At which strain along [001] under uniaxial stress does the volume per atom of Si7C (P-43m) attain 17.31 Å³, within a tolerance of 0.01 Å³? This question is addressed by PET-OMAD-S calculations in UPET 0.3.1. The set of settings at which runs were possible comprises 0, +1, +2 and +3 % and no others.

An initial calculation at +3 % yields 17.37 Å³.

The value obtained so far is too high. Since stretching a crystal usually gives it more volume, the next run used +1 %, which gave 17.25 Å³.

The straight line through the preceding two runs meets the target at roughly +2.0 %. At the nearest available setting, +2 %, the result is 17.31 Å³.

This value lies within the tolerance, and the search therefore ends after three runs.